Biaxial strain in the (001) plane as a means to set the maximum atomic spin moment of Ba2TaFeO6 (P4/mmm)

We determine, with LDA in GPAW 26.7.0, the biaxial strain in the (001) plane at which Ba2TaFeO6 (P4/mmm) attains a maximum atomic spin moment of 3.23 μB to within 0.01 μB. Geometries come from an earlier relaxation with r2SCAN. The accessible settings are restricted to -1.6, -0.8, 0 and +0.8 %.

A first calculation at 0 % yields 3.27 μB. A second point is needed, as the value is too high and its trend unknown. At -1.6 %, it is 3.17 μB. The last two results, joined by a straight line, meet the target near -0.64 %. At -0.8 %, the closest available setting, the value is 3.23 μB. This meets the target of 3.23 μB within tolerance, ending the search after three runs.

The following table collects all runs above, in order of execution.

\begin{tabular}{lr}
\hline
strain (\%) & max. spin moment of an atom (μB) \\
\hline
0 & 3.27 \\
-1.6 & 3.17 \\
-0.8 & 3.23 \\
\hline
\end{tabular}